## Which strain along [001] under uniaxial stress gives Sn3Pb3Te5S (Pmmm) the volume per atom I wanted

To find the strain along [001] under uniaxial stress that brings the volume per atom of Sn3Pb3Te5S (Pmmm) to 33.111 Å³ (within 0.020 Å³), I ran a series of PBE calculations in the unnamed code. Keep in mind that I can only compute at -0.75, 0, +0.75 and +1.5 %.

I started at 0 % and got 32.905 Å³. So far the value is too low. We know that stretching a crystal usually gives it more volume, so the next setting I tried was +0.75 %. It gave 33.006 Å³. A straight line through the last two runs reaches the target at about +1.53 %. The nearest setting I can use is +1.5 %, which gives 33.109 Å³. That falls inside the tolerance, and the search took three runs in total.

For reference, this is the full list of runs, in the order they were done.

```
strain (%)  volume per atom (Å³)
0                         32.905
0.75                      33.006
1.5                       33.109
```